# Finding the share of Cl replaced by Br that gives LiCl (rock salt) a chosen lattice parameter a

The question here is at which share of Cl replaced by Br the lattice parameter a of LiCl (rock salt) reaches 5.245 Å, to within 0.020 Å. We answer it with PET-OMAD-S calculations in UPET 0.3.1. We can run calculations at 0, 25, 50, 75 and 100 % and at no other settings.

Starting at 0 %, the result is 5.064 Å. The first setting tried sits at the edge of the range, and the result was too low. Only settings on one side are left to try. 25 % comes next and yields 5.165 Å.

On a straight line through the two most recent points, the target would be met at about 45 %. The closest available setting, 50 %, gives 5.251 Å. The result lies within the tolerance, which ends the search after three runs.